**Strain along [010] under uniaxial stress as a means of setting the density of Zr2HfVN4 (Pmm2)**

The aim is to find, by calculation with PBE in VASP 6.6.1, the strain along [010] under uniaxial stress for which the density of Zr2HfVN4 (Pmm2) equals 8.645 g/cm³ within 0.010 g/cm³. Calculations are available at -2.4, -1.2, 0, +1.2 and +2.4 % and at no other settings.

Starting at 0 % gives a value of 8.549 g/cm³. It is known that stretching a crystal usually lowers its density. Given a value that is too low, the search turns to -2.4 %, where the result is 8.681 g/cm³. A linear estimate from the last two results puts the target near -1.7 %. The closest setting that can be used is -1.2 %, where the result is 8.617 g/cm³. No available setting meets the target of 8.645 g/cm³ within the tolerance. It lies between the results for -2.4 % and -1.2 %, which are neighbours, and the nearer one is -1.2 %, giving 8.617 g/cm³. Joining the two results by a straight line gives about -1.7 %.